The formation energy of crystals that contain lead: a screening study

We search 8 crystals that contain lead for a crystal whose formation energy is -0.344 eV/atom to within 0.070 eV/atom. Each candidate is calculated separately with PBEsol, using the unnamed code. For each candidate, the volume per atom is available from earlier calculations:

<table>
<tr><th>candidate</th><th>volume per atom (Å³)</th></tr>
<tr><td>Sr2FePbO6 (I4/m)</td><td>12.8</td></tr>
<tr><td>Zn4PbS5 (R3m)</td><td>21.5</td></tr>
<tr><td>Si4Ge2PbC3 (P3m1)</td><td>14.8</td></tr>
<tr><td>Mg2Pb2Te3Se (Pmmm)</td><td>28.8</td></tr>
<tr><td>MgCdPb2As4 (I-4)</td><td>29.2</td></tr>
<tr><td>SnPb3S4 (C2/m)</td><td>25.2</td></tr>
<tr><td>LaTiPb4 (P6/mmm)</td><td>27.8</td></tr>
<tr><td>BaHf2PbO6 (I4mm)</td><td>14.3</td></tr>
</table>

For crystals that contain lead, earlier results suggest that the formation energy is mostly higher where the volume per atom is larger. We use this as a guide.

1. We start with LaTiPb4, which gives -0.016 eV/atom.
2. The result lies above the target, so we pick Zn4PbS5, whose volume per atom of 21.5 Å³ is smaller. Its result is -0.685 eV/atom.
3. We next take SnPb3S4, whose volume per atom of 25.2 Å³ is closest to the linear estimate of 24.7 Å³ from the last two results. It gives -0.538 eV/atom.

The outcome of this search is negative. Based on the results in hand and on the rule that steered the choice of candidates, we expected the right crystal to have a volume per atom somewhere between 25.2 Å³ and 27.8 Å³. The remaining candidates all lie outside that range, so no further run was set up. Of the crystals computed, SnPb3S4 gave the nearest value, -0.538 eV/atom.